This section looks for the biaxial strain in the (0001) plane at which the density of VB2 (P6/mmm) comes to 5.103 g/cm³ (to within 0.010 g/cm³). The calculations use LAK in VASP 6.6.1. Runs are possible at -2.4, -1.6, -0.8 and 0 % and at no other settings.

At 0 %, the starting point, the result is 5.078 g/cm³.

The value so far is too low. Since stretching a crystal usually lowers its density, the next setting to try is -1.6 %, which gives 5.201 g/cm³.

Between -1.6 % and 0 % the value passes through the target. A run at -0.8 %, within that range, gives 5.141 g/cm³.

No available setting meets the tolerance. The neighbouring settings -0.8 % and 0 % give results on either side of 5.103 g/cm³, and the closest is 0 %, at 5.078 g/cm³. Interpolating linearly between them, the target would be reached at roughly -0.32 %.